Among 13 crystals that contain scandium, one with a Debye temperature of 319.45 K, within 20.00 K, was sought. Candidates were calculated one after another with PET-MAD-S 1.6 in UPET. Known values of the mean atomic mass for the candidates were as follows.

```
candidate          mean atomic mass (u)
ScN (zinc blende)                 29.48
YScAlN3 (C2/m)                    33.81
Y6ScInN8 (C2/m)                   50.33
ScAlN2 (P4/mmm)                   24.99
Sc3InN4 (Pmmm)                    38.21
CaScSiH (P-6m2)                   28.53
ScVPb2O6 (Amm2)                   60.63
Sc3AlN4 (R-3m)                    27.23
Y2Sc3N5 (I4/mmm)                  38.27
ScN (P6_3/mmc)                    29.48
Y3Sc3AlN7 (Cm)                    37.62
Sc6Al3InN10 (Pm)                  30.28
ScAg (CsCl type)                  76.41
```

Among crystals that contain scandium, a higher mean atomic mass had mostly gone with a lower Debye temperature in earlier results. The search used this as a guide, within crystals that contain scandium only.

1. First, Y2Sc3N5 was calculated. Its Debye temperature came out as 740.69 K.
2. Too high. A higher mean atomic mass was sought, and ScVPb2O6, at 60.63 u, gave 329.70 K.

It matched 319.45 K within the tolerance, which identified it as the crystal looked for. The search took two runs.